The goal here is to find, among 9 crystals that contain thallium, one with a Debye temperature of 111.5 K, within 4.0 K. Candidates were calculated one after another with MACE-MPA-0 in MACE 0.3.16. For reference, here is the volume per atom of every candidate, taken from previous calculations.

```
candidate	structure	volume per atom (Å³)
GdTlTeSe	R3m	33.17
K2TlBi3S6	C2/m	27.98
YTl3	Cu3Au type	27.28
Tl2CuAgS4	I-4	24.56
ZnTl2SiS4	C2/m	23.04
TlAuP2	R3m	24.63
TlSb2	P6/mmm	29.77
TlBO3	R-3c	12.07
TlAgSe2	P3m1	30.28
```

Earlier results for crystals that contain thallium show that those with a larger volume per atom mostly have a lower Debye temperature. This guides the choice of the next candidate. The first candidate is ZnTl2SiS4, whose Debye temperature comes out at 181.1 K. Since the value is too high, the next candidate should have a larger volume per atom. That is TlSb2, at 29.77 Å³, and it yields 110.5 K. This crystal meets the target of 111.5 K and is the one we wanted. The search took two runs.